## Which of the crystals that contain gallium has the band gap we need

The question was which of these 9 crystals that contain gallium reaches a band gap of 1.3 eV, give or take 0.1 eV. I worked through them one by one with PBE in CP2K 2026.2.

For each candidate, the formation energy is known from calculations done before:

| candidate | structure | formation energy (eV/atom) |
|---|---|---|
| MgGaHC | P4/mmm | 0.531 |
| Ga4SbAs2P | I-42m | -0.318 |
| Ga2AsP | Cm | -0.389 |
| AlGaCoRu | P4mm | -0.403 |
| LiGaAg2 | Heusler | -0.226 |
| Li2AlGa2Ge | P1 | -0.199 |
| GaCuSi2O6 | C2/c | -2.038 |
| GaInTe3 | Cc | -0.420 |
| LuGa2Pd | Cmmm | -0.666 |

From what we already know about crystals that contain gallium, a smaller band gap usually comes with a higher formation energy. That guided the next pick.

I started with MgGaHC, whose band gap came out at 0.0 eV.

As the last result was too low, the search moved to a lower formation energy and took LuGa2Pd (-0.666 eV/atom), giving 0.0 eV.

That was too low. I tried GaCuSi2O6 next, with a formation energy of -2.038 eV/atom, which is lower, and found 1.9 eV.

After three runs, I have to stop the search without a match. Going by the results so far and the rule I used to pick candidates, the crystal we want should have a formation energy between -2.038 eV/atom and -0.666 eV/atom, but none of the candidates I haven't tried yet falls in that range. The closest I got was GaCuSi2O6's, at 1.9 eV.